Task: among 8 films with (010) faces, find one with an electron affinity of 4.63 eV ± 0.09 eV. Candidates are calculated one by one with PBEsol+D3(BJ) in SIESTA 5.4.2. Relaxation of the structures had been done with PBE in advance. The band gap of each candidate, taken from earlier calculations, is listed below.

| candidate | crystal structure | film | band gap (eV) |
|---|---|---|---|
| Al3GaAs3P(010) | Cm | 4.0 Å | 1.943 |
| MgBe3O4(010) | Cm | 5.7 Å | 4.404 |
| SiGeO4(010) | Cmmm | 12.4 Å | 1.943 |
| Zn3HgS4(010) | Cm | 3.9 Å | 2.939 |
| Ga3Sb2As(010) | Imm2 | 6.4 Å | 0.206 |
| GaIn3N4(010) | Cm | 7.0 Å | 0.726 |
| Mg2ZnO3(010) | Immm | 4.3 Å | 2.498 |
| GaIn2SbAs2(010) | Imm2 | 6.5 Å | 0.320 |

Earlier results for films with (010) faces show that those with a larger band gap mostly have a smaller electron affinity. This trend, which holds for films with (010) faces, was used to guide the choice.

Starting with Mg2ZnO3(010), an electron affinity of 2.48 eV is obtained. Below target, hence a candidate with a smaller band gap: Ga3Sb2As(010) (band gap 0.206 eV) gives 4.56 eV. This result meets the target of 4.63 eV, so the crystal sought has been found, after two runs.